At which biaxial strain in the (0001) plane does the effective hole mass of WS2 (P6_3/mmc) come to 0.527 mₑ, within 0.004 mₑ? The question is addressed by calculations with PBE, carried out in CP2K 2026.2. For the relaxation of the structures, which was done first, PBE+D3(BJ) was used. Runs can be carried out at 0, +1.2, +2.4 and +3.6 %, and at no other settings.

At 0 %, the initial calculation yields 0.618 mₑ. Because the opening run at the extreme end of the range already produced a value above the target, the search could move in one direction only. At +2.4 % the result was 0.552 mₑ. A linear estimate based on the last two results gives about +3.3 %. At +3.6 %, the nearest available setting, the value is 0.530 mₑ. The result is close enough to the target value of 0.527 mₑ, so the search ends after three runs.